## Search among crystals of space group Pm for a given band gap

Among 11 crystals of space group Pm, the workflow seeks one with a band gap within 0.1 eV of 2.2 eV, calculating the band gap with PBEsol+D3(BJ) in GPAW 26.7.0 for one candidate at a time. Crystal structures come from a prior relaxation with PBE. The mean atomic mass of each candidate is already known:

| candidate | mean atomic mass (u) |
|---|---|
| Si4GeSnAs8 | 64.50 |
| Si4GeSnP8 | 39.39 |
| MgZn7O8 | 38.12 |
| Al7InN8 | 25.98 |
| Al4Sb2AsP | 57.17 |
| In4Sb2AsP | 101.09 |
| Li8H6BrClO6 | 12.41 |
| B4Sb2AsP | 49.08 |
| AlGa2BSb4 | 83.03 |
| Cd4TeSeS2 | 90.04 |
| Ga4Sb2AsP | 78.54 |

Within crystals of space group Pm, candidates with a higher mean atomic mass have mostly shown a smaller band gap in earlier results, which directs the selection.

The first candidate is In4Sb2AsP, with a band gap of 0.0 eV.

Since the value is too low, the next candidate is Al4Sb2AsP, whose mean atomic mass is lower (57.17 u). Result: 0.6 eV.

Next, with a lower mean atomic mass: MgZn7O8 (38.12 u), giving 0.9 eV.

Too low. A candidate with a lower mean atomic mass is next, Li8H6BrClO6 (12.41 u), which gives 4.5 eV.

A straight line through the last two results puts the target at a mean atomic mass of about 28.84 u. Of the remaining candidates, Al7InN8 comes nearest (25.98 u) and gives 2.5 eV.

The search ended without a match. Based on the results so far and the search rule, the wanted crystal should have a mean atomic mass between 25.98 u and 38.12 u, but no untried candidate falls in that range. The closest result was that of Al7InN8, at 2.5 eV.